Our question concerns ZnBeS2 (R3m): what biaxial strain in the (0001) plane brings its strain normal to the plane to 0.4 %, give or take 0.1 %? To find out, we run MACE-MPA-0 calculations in MACE. Keep in mind that runs are available only at -1.6, -0.8, +0.8 and +1.6 %, so the answer has to be one of these values.

A first run at +0.8 % gives a value of -0.4 %. Since the value is too low and a crystal that is stretched in a plane usually gets thinner across it, there is no need to test settings on the other side. The next run, at -1.6 %, produces 0.8 %. Fitting a straight line through the last two runs, we expect the target at about -0.80 %, so the next run is at -0.8 %, the nearest possible setting. It gives 0.4 %. Since the value now falls within the tolerance, no further runs are needed, and the search finishes after three runs.